Choosing the share of Ga replaced by Pb that gives Ga3SbAs2 (P3m1) a wanted lattice parameter c

The question here is at which share of Ga replaced by Pb the lattice parameter c of Ga3SbAs2 (P3m1) reaches 10.355 Å, within 0.020 Å, and we answer it with PBE calculations in GPAW. Keep in mind, though, that runs are possible at 0, 3.7, 8.33 and 16.67 % and nowhere in between.

The first run is at 0 %, and it comes out at 10.258 Å.

An extreme setting was tried first, and its value is too low. The search therefore moves to the remaining side, starting with 8.33 %, which yields 10.343 Å. This lands close enough to 10.355 Å, so we are done after two runs.